The question addressed here is what biaxial strain in the (001) plane gives Ba3In2O6 (I4/mmm) a minimum direct gap of 1.550 eV, within 0.010 eV. It is answered by a sequence of PBEsol+D3 calculations in SIESTA. All structures used here were previously relaxed with r2SCAN. Calculations are available only at the following settings: -2.4, -1.6, -0.8 and 0 %.

At -2.4 %, the initial calculation yields 1.611 eV. At the extreme setting used first, the value was too high. This leaves only the settings on one side to be tried. The run at -0.8 % gives 1.474 eV. The straight line defined by the last two runs meets the target at approximately -1.69 %. The next run is therefore made at -1.6 %, the nearest available setting, giving 1.544 eV. This value meets the target of 1.550 eV within the tolerance, which concludes the search.